Looking for the right band gap among crystals that contain tellurium

Here we have 15 crystals that contain tellurium, and we want the one whose band gap is 6.272 eV, within 0.100 eV. We'll compute band gap candidate by candidate with GLLB-SC in GPAW 26.7.0. The atomic positions and cells were relaxed with LDA first.

We already have the mean atomic mass for every candidate, listed below.

\begin{tabular}{lrr}
\hline
candidate & structure & mean atomic mass (u) \\
\hline
Ba2CaTeO6 & I4/m & 53.83 \\
Cd6Hg2Te6SeS & R3m & 122.02 \\
Cd3HgTe3Se & R3m & 124.95 \\
Cd3HgTe3S & R3m & 119.08 \\
K2Te & P6\_3/mmc & 68.60 \\
HgPbTeSe & P3m1 & 153.59 \\
Cd2TeSe & P3m1 & 107.85 \\
ZnCd3TeSe2S & Cm & 90.03 \\
Ge3TeSeS & P3m1 & 76.09 \\
Zn5CdHg2Te8 & Pm & 116.33 \\
Zn5HgTe6 & P3m1 & 107.76 \\
MgCdTe2 & P3m1 & 97.98 \\
Pb2TeSe & R-3m & 155.24 \\
Zn3TeS2 & P3m1 & 64.64 \\
Ge5Te4S & Cm & 90.56 \\
\hline
\end{tabular}

So to pick the next candidate, we lean on what earlier results show for crystals that contain tellurium: those with a higher mean atomic mass mostly have a smaller band gap.

The first candidate is HgPbTeSe, which gives 0.434 eV.

Since the result is below the target, we pick Ba2CaTeO6 with its lower mean atomic mass of 53.83 u. That gives 6.308 eV.

That's within the tolerance of the target, so we have found our crystal.